Finding a crystal with a set effective hole mass among crystals that contain tantalum

We searched 10 crystals that contain tantalum for one with an effective hole mass of 0.401 mₑ (within 0.060 mₑ). Candidates were calculated one after another with PBE in VASP. Values of band gap for all candidates were available from earlier calculations:

<table>
<tr><th>candidate</th><th>band gap (eV)</th></tr>
<tr><td>Ta3SbN4O4 (Cm)</td><td>2.1</td></tr>
<tr><td>YTaSiGeO8 (I-4m2)</td><td>3.4</td></tr>
<tr><td>Ba3Ta2CdO9 (P-3m1)</td><td>3.5</td></tr>
<tr><td>Y2TaNbO8 (P2)</td><td>3.6</td></tr>
<tr><td>TaCu3Te4 (P-43m)</td><td>1.2</td></tr>
<tr><td>ScTaPb2O6 (Amm2)</td><td>2.9</td></tr>
<tr><td>Sr2TaBiO6 (Pmm2)</td><td>1.9</td></tr>
<tr><td>LuTa2AlSe8 (Cm)</td><td>0.5</td></tr>
<tr><td>TaFeSb (half-Heusler)</td><td>0.9</td></tr>
<tr><td>Ba2TaBiO6 (Fm-3m)</td><td>2.7</td></tr>
</table>

The choice followed earlier results for crystals that contain tantalum, in which a larger band gap was mostly accompanied by a larger effective hole mass. We started with Y2TaNbO8, which gave 1.868 mₑ. The value was above the target. We moved to a smaller band gap and took TaCu3Te4 (1.2 eV), which gave 0.431 mₑ. That matched the target of 0.401 mₑ, and no further crystals were checked.